Among 8 aluminium-doped crystals that contain sulfur, we look for a crystal whose substitution energy equals −1.0 eV within 0.1 eV. Each candidate is calculated in turn with r2SCAN+D3(BJ) in the unnamed code. We collect the distance to the site's neighbours of the candidates, taken from earlier calculations, in the following table.

```
candidate   crystal structure                      defect  mean distance to neighbours (Å)
Cd4Te3S                  Pmm2  Al-doped, cell of 32 atoms                           2.6386
Hf2SnSe3S3               P3m1  Al-doped, cell of 36 atoms                           2.4722
Nb2PdSe2S4               C2/m  Al-doped, cell of 45 atoms                           2.3739
GaS                  P6_3/mmc  Al-doped, cell of 32 atoms                           2.3354
Sb2AsS2                  C2/m  Al-doped, cell of 30 atoms                           2.5138
SiS2                     Ibam  Al-doped, cell of 48 atoms                           2.2442
WMoTe2S2                   Cm  Al-doped, cell of 36 atoms                           2.6544
Ga2S3                    P6_1  Al-doped, cell of 30 atoms                           2.2610
```

The choice follows a trend from earlier results for aluminium-doped crystals that contain sulfur: those with a larger distance to the site's neighbours mostly show a higher substitution energy.

We start with Al-doped Cd4Te3S, whose substitution energy comes out at 0.8 eV. The value exceeds the target, and we choose Al-doped Nb2PdSe2S4, whose distance to the site's neighbours is smaller at 2.3739 Å. It gives −0.6 eV. The straight line through the last two results meets the target at a distance to the site's neighbours of about 2.2983 Å, so Al-doped GaS, with 2.3354 Å, comes next. It gives −0.5 eV. For Al-doped GaS, the value departs from the target instead of approaching it, so distance to the site's neighbours only partly guides the choice. We proceed with further candidates. Being above the target, this points to a crystal with a smaller distance to the site's neighbours, and Al-doped Ga2S3, at 2.2610 Å, yields −1.0 eV. This crystal meets the requirement, and no further candidates need checking.